Which pressure gives TaRu2 (P6_422) the lattice parameter c we want

Take TaRu2 (P6_422). Which pressure gives it a lattice parameter c of 6.7126 Å, to within 0.0020 Å? We'll find out by running PET-MAD-S 1.6 in UPET. Runs are possible at 0, 2, 4 and 6 GPa. That's the full list.

Let's begin at 4 GPa. We get 6.7254 Å.

The last value was too high. We know pressure usually shortens the lattice parameters. That tells us the side to search. 6 GPa is next, and it gives 6.7125 Å.

Close enough to 6.7126 Å. We can stop.

For exactly 6.7126 Å, interpolation between the runs gives about 5.98 GPa.